**Memo: share of Mg replaced by Cd needed to reach a target band gap for MgZnO2 (Pm)**

To find the share of Mg replaced by Cd that brings the band gap of MgZnO2 (Pm) to 1.28 eV (within 0.10 eV), a series of PBE+D3(BJ) calculations was run in CP2K. All geometries come from an earlier relaxation with PBE. Runs are available only at 0, 33.3, 66.7 and 100 %.

At 66.7 %, the starting point, the result is 0.29 eV. Too low. With only one point the direction is unclear, so 0 % was tried next, giving 2.16 eV. On a linear estimate the target lies at about 31 %. Running at the nearest available setting, 33.3 %, yields 1.21 eV. This lies within tolerance of the target of 1.28 eV, and the search ends after three runs.